The aim is to identify, among 14 crystals of three elements, one whose minimum direct gap equals 1.8 eV within 0.2 eV. Each candidate is calculated separately in GPAW 26.7.0 using PBEsol. The calculations start from structures that had already been relaxed at the LDA level. The mean atomic mass of each candidate is already known and is listed below.

```json
[
  {"candidate": "ZrHfO4 (Cmmm)", "mean atomic mass (u)": 56},
  {"candidate": "HfSiO4 (Cmmm)", "mean atomic mass (u)": 45},
  {"candidate": "GaAlAs2 (P3m1)", "mean atomic mass (u)": 62},
  {"candidate": "LiGaO2 (R-3m)", "mean atomic mass (u)": 27},
  {"candidate": "GaInS3 (Cm)", "mean atomic mass (u)": 56},
  {"candidate": "TiPbO4 (Cmmm)", "mean atomic mass (u)": 53},
  {"candidate": "SrLiSb (Pnma)", "mean atomic mass (u)": 72},
  {"candidate": "CaClF (half-Heusler)", "mean atomic mass (u)": 32},
  {"candidate": "MgZnO2 (P3m1)", "mean atomic mass (u)": 30},
  {"candidate": "SiPbF6 (R-3)", "mean atomic mass (u)": 44},
  {"candidate": "GaAlAs2 (P-4m2)", "mean atomic mass (u)": 62},
  {"candidate": "Ga2InAs3 (Imm2)", "mean atomic mass (u)": 80},
  {"candidate": "Hf3SnO8 (Pmm2)", "mean atomic mass (u)": 65},
  {"candidate": "ScInO3 (P3m1)", "mean atomic mass (u)": 42}
]
```

Earlier results for crystals of three elements show that those with a higher mean atomic mass mostly have a smaller minimum direct gap. This trend guides the choice of the next candidate.

The initial calculation, for LiGaO2, returns 4.6 eV. With the value too high, TiPbO4 is chosen next for its higher mean atomic mass of 53 u. The calculation returns 0.9 eV. A linear estimate from the two most recent results places the target near a mean atomic mass of 47 u. The closest remaining candidate is HfSiO4 (45 u), which yields 1.8 eV. This is close enough to the target of 1.8 eV, and the search concludes with this crystal after three runs.